# Finding a wanted extinction coefficient at 589 nm among crystals that contain germanium

Here we go through 11 crystals that contain germanium, calculating the extinction coefficient at 589 nm of one at a time with r2SCAN in VASP, until one reaches 3.326 within 0.100. Here are the band gaps of the candidates, from calculations done before.

```
candidate	structure	band gap (eV)
NiGe	Pnma	0.0
GeSiO3	cubic perovskite	2.8
GeCO4	I-4	5.3
NiIrGe2	P2_1/c	0.0
Cu2GeS3	Imm2	0.0
GeO2	Pbca	2.8
GeSe2	Pbcn	0.0
CdGeP2	P-4m2	0.0
ZnCu2GeS4	I-4	1.0
Sr2SiGeO6	P4/mmm	1.9
CuGeP2	I-42d	0.0
```

Among crystals that contain germanium, a larger band gap has in earlier results mostly gone with a lower extinction coefficient at 589 nm, and we use this to pick the next candidate. The first candidate is GeO2, and its extinction coefficient at 589 nm comes out as 0.000. Since the value is too low, we move to NiGe, which has a smaller band gap (0.0 eV). The result is 3.311. The search ends here, since this crystal is the one sought.